This entry seeks a crystal with a band gap of 3.37 eV, within 0.10 eV, among 10 crystals that contain aluminium. Each candidate is calculated in turn with r2SCAN+rVV10, using VASP 6.6.1. Before these calculations, the structures were relaxed with r2SCAN. The candidates and their known mean atomic masses are listed here.

| candidate | structure | mean atomic mass (u) |
|---|---|---|
| Sc2AlGaN4 | P2/m | 30.33 |
| Al2InB3Sb6 | Cm | 77.65 |
| AlPO4 | P6_422 | 20.33 |
| MnAlCo2 | Heusler | 49.95 |
| Al2CoCu | Cmme | 44.11 |
| AlGa4N5 | I-4m2 | 37.59 |
| AlB4N5 | R3m | 14.03 |
| TiAl3 | Cu3Au type | 32.20 |
| NbAl3 | I4/mmm | 43.46 |
| Sc3AlInN5 | Cm | 34.67 |

The choice is guided by earlier results for crystals that contain aluminium, in which a higher mean atomic mass is mostly accompanied by a smaller band gap.

Al2CoCu is taken first. Its band gap is 0.00 eV. With the result below the target, AlB4N5 follows, having a mean atomic mass of 14.03 u, which is lower. Its result is 3.43 eV. With the target of 3.37 eV met within the tolerance, the search ends here, after two runs, with this crystal.